**Finding a crystal with a given bulk modulus among crystals that contain titanium**

Task: find which of 11 crystals that contain titanium had a bulk modulus of 161.3 GPa, within 6.0 GPa. The bulk modulus was calculated with PET-OMat-S in UPET 0.3.1, one candidate at a time. Earlier calculations had given the formation energy for every candidate. These values are listed below.

| candidate | formation energy (eV/atom) |
|---|---|
| Ti3Cu2Mo (P4/mmm) | -0.10 |
| TiNi6Si3Ge3 (P-6m2) | -0.38 |
| TiCrSb (P-62m) | -0.10 |
| Zr3Ti2Ge3 (P6_3/mcm) | -0.81 |
| TiTa2Si2 (P4/mbm) | -0.67 |
| HfTiCuBi3 (Pmm2) | 0.00 |
| HfTiNbN3 (Imm2) | -1.52 |
| Zr2Ti5C3N4 (R3m) | -1.37 |
| Ti2Ta2Co5Ni (P4mm) | -0.22 |
| TiNi2WSi4 (P2/m) | -0.33 |
| Ti3CdC (Pm-3m) | -0.48 |

The next candidate was chosen using earlier results for crystals that contain titanium, in which a higher formation energy mostly came with a lower bulk modulus.

First candidate: Ti3Cu2Mo. Its bulk modulus came out as 132.3 GPa. Too low, so a crystal with a lower formation energy was taken next: TiNi6Si3Ge3 (formation energy -0.38 eV/atom). It gave 157.2 GPa. The value fell within the tolerance, so the search ended with this crystal.